The target is a volume per atom of 10.451 Å³ for TaNb4VC2N4 (Cm), to within 0.008 Å³. The setting varied is strain along [100] under uniaxial stress, and each run uses PBEsol in CP2K 2026.2. The data cover the settings -1, 0, +1 and +2 % and no others.

Starting at 0 % yields 10.513 Å³.

It is known that stretching a crystal usually gives it more volume. With the current value too high, the next run uses -1 % and yields 10.454 Å³.

With 10.454 Å³ at -1 %, the 10.451 Å³ target is reached after two runs.